Which of 15 crystals of three elements has a transverse speed of sound of 1.52 km/s, within 0.09 km/s? The transverse speed of sound is calculated for one candidate at a time with SevenNet-0 in SevenNet 0.13.0.

Previously calculated mean nearest-neighbour distance for each candidate:

| candidate | structure | mean nearest-neighbour distance (Å) |
|---|---|---|
| CaZr4O8 | R-3m | 2.19 |
| CoRuSi2 | P2_1 | 2.36 |
| GaIn6Sb7 | R3m | 2.83 |
| BaInH3 | cubic perovskite | 2.33 |
| ZrMo3N4 | P-3m1 | 2.20 |
| Ni3IrSi8 | Cmmm | 2.35 |
| Zn2TeS | P3m1 | 2.46 |
| In2SiO5 | Pnma | 1.81 |
| YMn2O4 | C2/c | 2.05 |
| ThRb2F6 | P-62m | 2.47 |
| AlHO2 | Pnma | 1.38 |
| TaNb3S8 | P2/m | 2.40 |
| YGaO3 | R3c | 2.03 |
| In7Sb2P5 | R3m | 2.61 |
| Eu3GaO | Pm-3m | 2.69 |

The choice follows a trend seen in earlier results for crystals of three elements: where the mean nearest-neighbour distance is larger, the transverse speed of sound is mostly lower.

The first candidate is In7Sb2P5, with a calculated transverse speed of sound of 1.79 km/s. The value is above the target, so Eu3GaO comes next. Its mean nearest-neighbour distance, 2.69 Å, is larger, and its result is 1.90 km/s. Contrary to the rule of thumb, Eu3GaO is further from the target than the previous candidate. The mean nearest-neighbour distance is not the only factor. Since the value is above the target, a candidate with a larger mean nearest-neighbour distance follows: GaIn6Sb7, at 2.83 Å. Result: 1.53 km/s. This is the crystal sought, and the search ends.